## Search over biaxial strain in the (001) plane for a target density of CdO (rock salt)

For CdO (rock salt), the biaxial strain in the (001) plane is varied until the density is within 0.01 g/cm³ of 7.89 g/cm³. All runs use optB86b-vdW in VASP. The permitted settings are -0.8, 0, +0.8 and +1.6 %. No other values can be requested.

Run 1: 0 %, result 8.03 g/cm³. Value so far: too high. Physically, stretching a crystal usually lowers its density. The search therefore moves to +1.6 %, with the result 7.89 g/cm³. The result matches 7.89 g/cm³ within the tolerance. The search ends after two runs.